**Dependence of the mean nearest-neighbour distance of HfTi2WO8 (C222) on biaxial strain in the (001) plane**

This section determines the biaxial strain in the (001) plane at which the mean nearest-neighbour distance of HfTi2WO8 (C222) reaches 2.010 Å, within 0.001 Å. The question is answered by calculations with PET-OMat-S in UPET 0.3.1. Calculations can be performed only at the following settings: 0, +1, +2 and +3 %.

The starting point is 0 %, which gives 2.005 Å. It is known that stretching a crystal usually moves its atoms apart. As the value at this stage is too low, the search proceeds to +1 %, which gives 2.010 Å. The result is therefore close enough to the target of 2.010 Å, and the search ends after two runs.